## Longitudinal speed of sound as a selection criterion for crystals that contain silicon

This section describes a search among 11 crystals that contain silicon for one whose longitudinal speed of sound equals 5.82 km/s, within 0.07 km/s. Each candidate is calculated individually with SevenNet-l3i5 in SevenNet 0.13.0.

The table below gives the known mean atomic mass of every candidate.

```
candidate	structure	mean atomic mass (u)
Si5SnPbC5	P3m1	43.9
W4Si7Ge	Imm2	83.7
CoNi3Si3Ge	Pm	49.0
Hf3Co3SiGe2	P-6	98.4
Ti7NiSi8	Pm	38.7
NiPt4WMoSi5	Pm	104.9
WSiC2	Pm	59.0
Cd4SiGe3As4P4	P1	69.9
Zr3Co3SiGe2	P-6	69.3
Ti3Co3SiGe2	P-6	54.9
Hf6Co3NiSi6	Cm	92.2
```

For crystals that contain silicon, previous results indicate that the longitudinal speed of sound is mostly lower where the mean atomic mass is higher. The next candidate is chosen on this basis.

For Si5SnPbC5, the first crystal considered, the calculation gives 6.06 km/s.

Being above the target, this result points to a crystal with a higher mean atomic mass. CoNi3Si3Ge, whose mean atomic mass is 49.0 u, gives 5.93 km/s.

Fitting a straight line to the last two points gives a mean atomic mass of roughly 53.3 u for the target. Among the candidates left, Ti3Co3SiGe2, with 54.9 u, is closest. Its result is 5.85 km/s.

This crystal meets the criterion, and no further candidates need to be examined.